Goal: find which of 11 crystals that contain scandium has a band gap of 1.95 eV, within 0.20 eV. The band gap is calculated for one candidate at a time with PBE in Quantum ESPRESSO.

From earlier calculations, mean nearest-neighbour distance for each candidate is as follows.

| candidate | structure | mean nearest-neighbour distance (Å) |
|---|---|---|
| YScAlN3 | Imm2 | 2.17 |
| Sc5Si3 | P6_3/mcm | 2.75 |
| Cs2KScH6 | Fm-3m | 2.34 |
| ScTaO4 | P2/c | 1.97 |
| Sc2AlInN4 | Cmmm | 2.18 |
| ScBN2 | P3m1 | 1.70 |
| ScAlAsP | Pmn2_1 | 2.45 |
| Sc8AlGaN10 | R-3m | 2.22 |
| ScGa5N6 | P3m1 | 1.98 |
| Sc2AlBiO6 | R32 | 1.97 |
| ScAlO3 | R-3c | 1.93 |

The choice follows earlier results for crystals that contain scandium: those with a larger mean nearest-neighbour distance mostly have a smaller band gap. The search begins with Sc2AlInN4, whose band gap is 0.96 eV. To raise the result, the next crystal has a smaller mean nearest-neighbour distance: ScGa5N6, at 1.98 Å. Its calculation gives 1.89 eV. The search ends here, with this crystal as the answer.